This search looks for the biaxial strain in the (0001) plane that gives LiAlO2 (R-3m) a minimum direct gap of 6.26 eV, with a tolerance of 0.04 eV. All runs use PBE in SIESTA. The available settings are limited to -1, 0, +1 and +2 %.

Starting at 0 % gives a value of 6.06 eV. Too low, but the direction is not yet known, so the next run is at +2 %. It gives 5.53 eV. A linear estimate from the last two results puts the target near -0.8 %. The closest setting is -1 %, which gives 6.24 eV. The value is close enough to the target, so no further run is needed. The search took three runs.